At which share of N replaced by O does the lattice parameter a of Zr4NbN5 (C2/m) come to 10.8101 Å, within 0.0050 Å? This is determined here by calculations with PET-OMat-S, carried out in UPET. Only the settings 0, 6.67, 10 and 20 % were available for the runs.

We start at 6.67 %, where the calculation yields 10.7266 Å.

The result falls short of the target, and one run is not enough to tell which way to go. At 10 %, the second run yields 10.7278 Å.

Since the change was in the right direction but too small, the next calculation goes further, to 20 %, and gives 10.8109 Å.

That value is close enough to the target of 10.8101 Å, and no further runs are needed.

All runs are collected in the following table in the order in which they were carried out.

```
share replaced (%)    a (Å)
6.67                10.7266
10                  10.7278
20                  10.8109
```